### The shear modulus of LiAlO2 (R-3m) as a function of the share of Al replaced by Ga

At which share of Al replaced by Ga does the shear modulus of LiAlO2 (R-3m) come to 99.62 GPa, within 1.00 GPa? This question is answered here with PBE calculations in the unnamed plane-wave code. Only the settings 0, 33.3, 66.7 and 100 % were available for the runs.

Starting at 100 %, the calculation returns 72.49 GPa. A value below the target was obtained in the first run, which used a setting at one end of the range. The search is therefore continued on the one remaining side, with 66.7 %. The result is 78.85 GPa. Because the last step was in the right direction but too small, 33.3 % was tried next, further along, and it gives 87.72 GPa. The last step went in the right direction but not far enough, so the next run was made further on at 0 %, which gives 98.96 GPa. Since this result lies within the tolerance, the search was complete after four runs.

The following table brings together each of these runs, listed in the order they were done.

| share replaced (%) | shear modulus (GPa) |
|---|---|
| 100 | 72.49 |
| 66.7 | 78.85 |
| 33.3 | 87.72 |
| 0 | 98.96 |